Adjusting the biaxial strain in the (100) plane to reach a required in-plane stress of TiCo2Ni (P4/mmm)

At which biaxial strain in the (100) plane does the in-plane stress of TiCo2Ni (P4/mmm) come to -2.678 GPa, within 0.500 GPa? This was determined from PBEsol calculations in SIESTA. The available settings are limited to -1.6, -0.8, +0.8 and +1.6 %.

The initial run was done at -1.6 % and yields -4.972 GPa. The value so far is too low. Since more stretching needs more tensile stress, the next run uses +0.8 %, which gives 1.977 GPa. From a straight line through the two most recent results, the target should be met near -0.81 %. The run was made at -0.8 %, the nearest possible setting, giving -2.425 GPa. With this, the tolerance is satisfied and the search was stopped.